**Dependence of the band gap of MgZnSe2 (R3m) on thickness of a film with (11-20) faces**

This section determines the thickness of a film with (11-20) faces required for MgZnSe2 (R3m) to reach a band gap of 2.133 eV within 0.010 eV. All runs were performed in the unnamed plane-wave code at the PBEsol level. No settings other than 6.1, 8.2, 10.2 and 12.2 Å are accessible in the calculations.

An initial calculation at 12.2 Å resulted in 2.079 eV. A value that was too low was obtained with the first run, which used an extreme setting. Settings on one side only are left to be tried. 8.2 Å was run next and yielded 2.262 eV. As the results at 8.2 Å and 12.2 Å fall on either side of the target, 10.2 Å was calculated next and gave 2.132 eV. The target of 2.133 eV is thereby met within the tolerance, and the search was stopped.